Finding the strain along [1-100] under uniaxial stress that gives Bi2TeSe (P3m1) a set volume per atom

The strain along [1-100] under uniaxial stress is sought at which the volume per atom of Bi2TeSe (P3m1) comes to 30.76 Å³ (tolerance 0.02 Å³). Method: PBE+D3(BJ) in GPAW. The calculations can be run at -4.5, -3, -1.5 and 0 % and at no other setting.

The first run, at 0 %, gives 31.11 Å³. The current value is too high. As stretching a crystal usually gives it more volume, -1.5 % is the setting to try next. It gives 30.97 Å³. Not far enough yet. Further on, at -4.5 %, the result is 30.72 Å³. Bracketed by -4.5 % and -1.5 %, the target is sought at -3 %, which gives 30.82 Å³. The search ends without a match. The results for -4.5 % and -3 % enclose 30.76 Å³, yet both miss the tolerance, -4.5 % being closer with 30.72 Å³. A straight line gives about -3.9 %.